## Tuning the lattice parameter c of NaIO4 (I4_1/a) by pressure

Goal: a lattice parameter c of 11.7221 Å (within 0.0600 Å) for NaIO4 (I4_1/a), reached by changing the pressure. Calculations were done with PBE in VASP 6.6.1. Calculations could be set up at 0, 3, 6 and 12 GPa and at no other settings.

The first run, at 6 GPa, gave 11.4658 Å.
Because pressure usually shortens the lattice parameters and the last result was too low, the next setting followed directly: 0 GPa. Its run gave 12.2085 Å.
A straight line through the last two runs reached the target at about 3.9 GPa. The nearest available setting was 3 GPa, which gave 11.7524 Å.
With that, the target was met and the search was closed.